The task: find the biaxial strain in the (001) plane that gives Na2Si2O5 (Ccc2) a volume per atom of 14.337 Å³, within 0.010 Å³. We use PBE in VASP. The available runs use -0.5, 0, +0.5 and +1 %, and nothing lies in between.

At +1 %, the first calculation yields 14.431 Å³.

At this point the value is too high. The next run uses 0 %, because stretching a crystal usually gives it more volume, and it gives 14.235 Å³.

A linear estimate from the last two runs puts the target near +0.52 %. We run the nearest available setting, +0.5 %, and obtain 14.332 Å³.

With this value inside the tolerance, no further run is needed.